# Tuning the density of Mg2Zn2SeS3 (Amm2) through the biaxial strain in the (100) plane

Calculations with PET-OMat-S+D3(BJ) in UPET 0.3.1 are used to find the biaxial strain in the (100) plane at which the density of Mg2Zn2SeS3 (Amm2) comes to 3.36 g/cm³, within 0.01 g/cm³. The available runs cover -2, -1, 0, +1 and +2 % and nothing in between.

A first run at −1 % returns 3.44 g/cm³. The value so far is too high. Since stretching a crystal usually lowers its density, the next setting to try is +1 %, which gives 3.36 g/cm³. With the target reached within the tolerance, no further runs are needed. In total the search took two runs.